### A target net spin moment per atom among crystals that contain europium

Among 14 crystals that contain europium, we look for a net spin moment per atom of 1.555 μB, within 0.100 μB. Calculations with PBE+U in VASP 6.6.1 handle one candidate at a time. The volume per atom of every candidate is known from previous calculations. Here they are.

```
candidate     structure  volume per atom (Å³)
EuAu5Si3           Cmcm                 20.17
Eu2ZnAs2         P6_3mc                 26.87
Eu4Rh7As6         Im-3m                 18.65
Eu6Mg5C            R-3c                 34.14
Ba2Eu2As2O         Cmce                 30.95
Eu4PdGe12        I4/mmm                 21.22
EuMnAl2Ga          Pnma                 19.79
KNa3EuSn6      P6_3/mmc                 31.59
LiEuSn           P6_3mc                 27.80
EuIBr              Pnma                 33.91
Eu4Ga12Pd         Im-3m                 20.87
Eu2Mo3Si4        P2_1/c                 17.69
Eu7Ga12InCo4       P4/m                 22.01
EuIr2B2            Fddd                 15.40
```

In earlier results for crystals that contain europium, those with a larger volume per atom mostly had a larger net spin moment per atom. This rule shapes which candidate comes next.

Starting with EuIr2B2, we get 1.398 μB. That is too low, so the next candidate should have a larger volume per atom. The choice is Eu2Mo3Si4, whose volume per atom is 17.69 Å³. It gives 1.532 μB. That makes this crystal the answer. It took two runs to find it.